## Strain along [010] under uniaxial stress needed for a chosen mean nearest-neighbour distance in PtSnTe4 (P2/m)

This search uses PBEsol in VASP 6.6.1 to find out at which strain along [010] under uniaxial stress the mean nearest-neighbour distance of PtSnTe4 (P2/m) comes to 2.7648 Å, within 0.0005 Å. The available settings are limited to -2.4, -1.2, 0, +1.2 and +2.4 %.

The search opens with a run at 0 %. The result is 2.7620 Å. +2.4 % comes next, because the value is too low and stretching a crystal usually moves its atoms apart. This run gives 2.7651 Å. That is within tolerance of the target, so the search stops here after two runs.